**Crystals that contain tellurium selected by their density**

We ask which of 9 crystals that contain tellurium has a density of 6.2 g/cm³, within 0.1 g/cm³. The density is calculated with PBEsol in GPAW 26.7.0, one candidate at a time. The following table gives the mean atomic mass, already available for all candidates.

| candidate | structure | mean atomic mass (u) |
|---|---|---|
| NaLiGa2Te4 | I-4 | 84.97 |
| Ag2SnTe3 | Cmc2_1 | 119.54 |
| Hg4Te2SeS | C2/m | 146.07 |
| Sb2Te3 | I4_1md | 125.26 |
| CuTe | P6_3mc | 95.57 |
| Zn2AlCuTe4 | Ama2 | 91.46 |
| Cd2Hg2Te3Se | P3m1 | 135.97 |
| GaAgTeS | Aem2 | 84.31 |
| TiSn3Te4S4 | C2/m | 86.89 |

Earlier results for crystals that contain tellurium show that those with a higher mean atomic mass mostly have a higher density. This trend guides the choice among the candidates.

The search starts with Zn2AlCuTe4, whose density is found to be 5.6 g/cm³. This is too low, so a crystal with a higher mean atomic mass is chosen next: Ag2SnTe3, with a mean atomic mass of 119.54 u. It gives 6.2 g/cm³. That crystal meets the target within the tolerance, so the search concludes here, having taken two runs.